**Share of Hf replaced by Zr needed for a chosen lattice parameter a in HfInN2 (P4/nmm)**

The question is which share of Hf replaced by Zr gives HfInN2 (P4/nmm) a lattice parameter a of 3.221 Å, within 0.001 Å. It was answered by calculations with r2SCAN in the unnamed plane-wave code. Bear in mind that we can only look at 0, 25, 50, 75 and 100 %, since those are the settings for which runs can be done here.

At 75 %, the starting point, the result is 3.228 Å. The value is above the target. With only one point the direction is not yet known, so we tried 100 % next and got 3.233 Å.

From the last two runs, a linear estimate places the target at about 40 %. At 50 %, the closest available setting, the result is 3.221 Å. This is within the tolerance of the target, so the search stops here after three runs.